On locating a prescribed effective electron mass among crystals that contain arsenic

An effective electron mass of 0.298 mₑ, within 0.010 mₑ, is to be found among 9 crystals that contain arsenic. Calculations with r2SCAN+rVV10 in VASP 6.6.1 are carried out for one candidate at a time. Relaxation of the crystal structures had been carried out with r2SCAN+D3(BJ) before the present calculations were made.

For each candidate, the band gap has already been calculated. The values are given below.

```
candidate,band gap (eV)
GaB4As2N3 (Cm),0.929
WAsBr (P6_3mc),0.779
Bi2As4Te8Se (Cm),0.488
As2Se3 (Pnma),0.870
As2Te3 (Pnma),0.315
InB4As2N3 (Cm),0.430
As2S3 (Pnma),1.315
AlB7As8 (Fmm2),0.655
AlB4As2N3 (Cm),0.895
```

In earlier results for crystals that contain arsenic, the effective electron mass mostly rises with the band gap, a larger band gap going with a larger effective electron mass. This trend guides the selection.

The first candidate is As2Te3, for which an effective electron mass of 0.172 mₑ is obtained. This result is too low, so a crystal with a larger band gap is taken next: AlB7As8, with a band gap of 0.655 eV. It gives 0.298 mₑ. With 0.298 mₑ, AlB7As8 meets the target of 0.298 mₑ, after two runs.